On the biaxial strain in the (001) plane required for a given minimum direct gap in HfSi3Ge2N8 (C2)

At which biaxial strain in the (001) plane does the minimum direct gap of HfSi3Ge2N8 (C2) reach 1.68 eV, within 0.01 eV? This was determined by PBEsol calculations in VASP. The setting may take the values -3, -2, -1 and 0 % and no others.

The first run, at 0 %, gives 1.97 eV. The value from the first run, taken at an end of the range, was too high. Since the search cannot go further in that direction, it proceeds to −1 %, where the value is 1.88 eV.

The last two runs, joined by a straight line, point to approximately −3.2 %. At −3 %, the closest available setting, the value is 1.68 eV. This agrees with the target of 1.68 eV within the tolerance, and the search ends after three runs.